### Matching a wanted shear modulus among crystals of the CsCl type

Can one of 11 crystals of the CsCl type reach a shear modulus of 32.47 GPa? A match within 3.00 GPa counts. We test candidates one after another with PBE, run in SIESTA 5.4.2. Earlier calculations supply one number per candidate: its mean nearest-neighbour distance. The table gives these numbers.

| candidate | mean nearest-neighbour distance (Å) |
|---|---|
| ScCu | 2.8122 |
| TaNb | 2.8734 |
| TaMo | 2.7972 |
| HfPt | 2.8859 |
| NbV | 2.7480 |
| RbAu | 3.5977 |
| TiRu | 2.6737 |
| GaNi | 2.5348 |
| SrCd | 3.4948 |
| LuMg | 3.2188 |
| NbMo | 2.7998 |

Among crystals of the CsCl type, a larger mean nearest-neighbour distance mostly goes with a lower shear modulus, according to earlier results. The search uses this to pick the next candidate. The search begins with TaNb. The calculation gives 49.52 GPa. That is too high. So the next crystal should have a larger mean nearest-neighbour distance. We pick LuMg, with 3.2188 Å. It gives 23.63 GPa. Too low. HfPt has a smaller mean nearest-neighbour distance, namely 2.8859 Å, so it comes next. It gives 33.41 GPa. So the search has found its crystal. It took three runs.